Selecting a crystal with a target formation energy from crystals that contain nickel

We searched 11 crystals that contain nickel for a crystal whose formation energy equals -0.38 eV/atom to within 0.02 eV/atom, calculating one candidate at a time with PBE in the unnamed plane-wave code. Earlier calculations had given the mean nearest-neighbour distance of every candidate. These values are collected in the following table.

| candidate | mean nearest-neighbour distance (Å) |
|---|---|
| CoNi2RuSi8 (R-3m) | 2.3451 |
| Fe3Co4Ni2Si3 (P-3m1) | 2.4176 |
| Fe3Co2Ni (P-3m1) | 2.4569 |
| Mn4Al4CoNi3Si4 (P-43m) | 2.4344 |
| Ni2CuPb (P3m1) | 2.6101 |
| MnNi6O8 (Fm-3m) | 2.0114 |
| AlNi2Cu (P3m1) | 2.4520 |
| Al7Co4Ni3 (P3m1) | 2.4476 |
| Fe4NiPd3Pt4 (P1) | 2.6096 |
| Co3Ni2W2 (I4mm) | 2.5159 |
| FeNi3Pd3Pt (P-4m2) | 2.5963 |

Candidates were selected using the trend found earlier for crystals that contain nickel: a larger mean nearest-neighbour distance mostly came with a higher formation energy. The first candidate was Fe3Co2Ni, for which the formation energy came out as -0.01 eV/atom. The next candidate, CoNi2RuSi8, was chosen for its smaller mean nearest-neighbour distance of 2.3451 Å, because the previous value was too high. It gave -0.39 eV/atom. This value agreed with the target of -0.38 eV/atom within the tolerance, and the crystal was taken as the one sought.